For WSnO5 (Pm), the minimum direct gap depends on biaxial strain in the (001) plane. Which value gives 0.914 eV, within 0.010 eV? PBE calculations in CP2K 2026.2 decide. The structures were relaxed beforehand with PBEsol, a different method. For this search, the available settings are -1.5, -0.75, 0, +0.75 and +1.5 %. Values in between cannot be calculated.

At +1.5 %, the first run gives 0.766 eV.

The first run used the setting at one end of the range. Its result was too low. Only settings on one side remain, so 0 % comes next. It gives 0.842 eV.

A straight line through the last two runs reaches the target near -1.42 %. The closest available setting is -1.5 %. It gives 1.009 eV.

The linear estimate from the last two runs is -0.65 %. Nearest to that is -0.75 %, which gives 0.912 eV.

The result matches 0.914 eV within the tolerance. We stop here.

All runs so far appear in the next table. They are given in the order in which they were made.

```
strain (%)  minimum direct gap (eV)
1.5                           0.766
0                             0.842
-1.5                          1.009
-0.75                         0.912
```